This search looks among 9 crystals of space group P3m1 that contain tellurium for a formation energy of -0.57 eV/atom within 0.03 eV/atom. Each candidate is calculated in turn with PBE in VASP.

Each candidate comes with a known mean atomic mass, listed here.

| candidate | mean atomic mass (u) |
|---|---|
| Zn2TeSe | 84 |
| Mg6TeSe2S3 | 44 |
| WTeSO9 | 41 |
| MnZn5Te6 | 96 |
| Cd3Pb3Te4Se2 | 136 |
| Co2Pd2Te2SeS | 87 |
| MgZn5TeS5 | 53 |
| Hg2TeSe | 152 |
| MgZn2Te3 | 90 |

Guiding the choice is a rule from earlier results for crystals of space group P3m1 that contain tellurium: a higher mean atomic mass mostly comes with a higher formation energy.

Starting with Co2Pd2Te2SeS, the calculation gives -0.16 eV/atom. Since the result is above the target, Mg6TeSe2S3 is chosen next for its lower mean atomic mass of 44 u. Its result is -1.25 eV/atom. From the last two results, a straight line points to a mean atomic mass of about 71 u. Closest to that is Zn2TeSe, with 84 u, which gives -0.55 eV/atom. That matches -0.57 eV/atom closely enough, so the search stops after three runs.